At which biaxial strain in the (001) plane does the density of CoPd (Pmma) reach 11.308 g/cm³, within 0.030 g/cm³? We answer this with LDA calculations in GPAW 26.7.0. The settings you can choose from are -3, -1.5, 0, +1.5 and +3 %, and nothing in between can be run.

Starting at 0 %, we obtain 11.120 g/cm³.

The current value is too low. We know that stretching a crystal usually lowers its density. That points to −1.5 % as the next setting, and it gives 11.305 g/cm³. This is within the tolerance, so the search ends here.